## Determination of the biaxial strain in the (0001) plane at which CaCuP (P6_3/mmc) attains a specified mean nearest-neighbour distance

Calculations with r2SCAN in VASP are used to establish the biaxial strain in the (0001) plane that gives CaCuP (P6_3/mmc) a mean nearest-neighbour distance of 2.5509 Å, to within 0.0020 Å. Calculations are available only at the settings -1, -0.5, 0, +0.5 and +1 %.

The search is begun at 0 %, where 2.5601 Å is found. The current value being too high, the next setting is taken on the side indicated by the fact that stretching a crystal usually moves its atoms apart. At −0.5 %, 2.5510 Å is found. Agreement with the target within the tolerance is reached, and the search is closed, two runs having been made.